The question is which of 9 crystals that contain tin reaches an electronic permittivity of 3.161, within 0.100. I compute the candidates one by one with PBE in VASP 6.6.1. The table gives the band gap of each candidate, taken from earlier calculations.

```
candidate      structure  band gap (eV)
Si3SnC4            P-43m            1.8
HfGe2SnO8           C222            1.8
SnSiO4             F-43m            2.8
MgSnB2O6             R-3            3.6
CdMoSnO6            P312            1.9
CdSnF6               R-3            3.8
SnF2            P4_12_12            3.3
KLaSn2O6            Pmm2            1.1
Ba4ZrHfSn2O12     I4/mmm            1.9
```

My choice was guided by earlier results for crystals that contain tin. In these, a larger band gap mostly comes with a lower electronic permittivity. I start with CdMoSnO6, whose electronic permittivity comes out at 5.841. The result is too high. I move to a larger band gap and try SnF2 (3.3 eV), which gives 3.213. It matches the target of 3.161, so the search ends with this crystal.